## Setting the share of Al replaced by Ga to reach a target band gap in AlH3 (Fd-3m)

At which share of Al replaced by Ga does the band gap of AlH3 (Fd-3m) come to 0.515 eV, within 0.100 eV? We answered this with AM05 calculations in SIESTA 5.4.2. Only 0, 25, 50 and 75 % are available as settings for the runs.

At 0 %, the result is 2.691 eV.

An extreme setting was tried first. It gave a value that was too high, which left settings on one side only. The second run, with 25 %, gave 1.705 eV.

From a straight line through the last two results, the target lies at about 55 %. At 50 %, the closest setting, the value is 0.889 eV.

We went further in the same direction, to 75 %. This gives 0.485 eV.

The search stops here, since the result matches 0.515 eV within the tolerance.

From interpolation between the runs, we estimate that 0.515 eV is met exactly at about 73.1 %.